We look for a crystal with an ionisation energy of 4.96 eV within 0.10 eV among 11 films with (10-10) faces that contain arsenic. Each candidate gets its own PBEsol calculation in GPAW. We start from the mean nearest-neighbour distance of the candidates, which earlier calculations provide and the following table shows.

```
candidate	crystal structure	film	mean nearest-neighbour distance (Å)
CaAs(10-10)	P-62m	4.5 Å	2.6859
K2Sn2AsP(10-10)	–	7 Å, P at the surface	2.8014
Ga3Sb2As(10-10)	–	11 Å, As at the surface	2.5414
AlAs(10-10)	wurtzite	13.9 Å	2.4333
AlGa3In2As6(10-10)	P31m	6.1 Å	2.4804
In3Sb2As(10-10)	–	12 Å, As at the surface	2.7140
K2Sn2SbAs(10-10)	–	7 Å, Sb at the surface	2.9095
K2HgAs(10-10)	P6_3/mmc	9.0 Å	3.0896
KSnAs(10-10)	–	7 Å, As at the surface	2.8440
Ga6SbAs5(10-10)	P31m	6.1 Å	2.4583
InAs(10-10)	wurtzite	14.9 Å	2.6088
```

For films with (10-10) faces that contain arsenic, earlier results link a larger mean nearest-neighbour distance mostly to a lower ionisation energy. We pick candidates with this in mind.

CaAs(10-10) comes first. Its ionisation energy is 2.80 eV. We need a smaller mean nearest-neighbour distance and take AlAs(10-10), with 2.4333 Å. It returns 5.36 eV. Fitting a straight line to the last two results places the target at a mean nearest-neighbour distance of about 2.4728 Å. AlGa3In2As6(10-10), at 2.4804 Å, is the closest of those left, and its result is 5.21 eV. A linear estimate from the last two results suggests a mean nearest-neighbour distance of roughly 2.5589 Å. The closest remaining candidate is Ga3Sb2As(10-10) (2.5414 Å), which yields 4.82 eV. After four runs, the search stops short of the target of 4.96 eV. Together, the rule and the results place the mean nearest-neighbour distance between 2.4804 Å and 2.5414 Å, but no untried candidate lies in that interval. Ga3Sb2As(10-10) comes closest, at 4.82 eV.